This entry follows a search among 13 crystals of space group Imma for a formation energy of −1.090 eV/atom, to within 0.050 eV/atom. Each candidate was calculated in turn with PBEsol in SIESTA. The candidates are listed below together with their mean atomic mass, which was already available.

| candidate | mean atomic mass (u) |
|---|---|
| LiCuPt | 88.52 |
| PdWS4 | 69.75 |
| SrRuSe3 | 85.12 |
| NbBiTe4 | 135.38 |
| LiCuPd | 58.97 |
| TiIn | 81.34 |
| LiNiO2 | 24.41 |
| TiVC2 | 30.71 |
| ZrHfSi2S2 | 65.00 |
| NbCrN2 | 43.23 |
| FeCoB2 | 34.10 |
| LaAg2 | 118.22 |
| NbSbTe4 | 120.84 |

For crystals of space group Imma, previous calculations suggest a simple rule: where the mean atomic mass is higher, the formation energy is mostly higher. The next candidate is picked accordingly.

A first calculation for LiCuPt yields a formation energy of −0.250 eV/atom. Too high, so we looked for a lower mean atomic mass. The choice is LiNiO2, whose mean atomic mass is 24.41 u, and the result is −1.433 eV/atom. A straight-line estimate through the last two results lands at a mean atomic mass of about 43.00 u. Since NbCrN2, at 43.23 u, is closest among the rest, it was run next and gave −1.101 eV/atom. So this is the crystal we were after, and no further candidates need checking.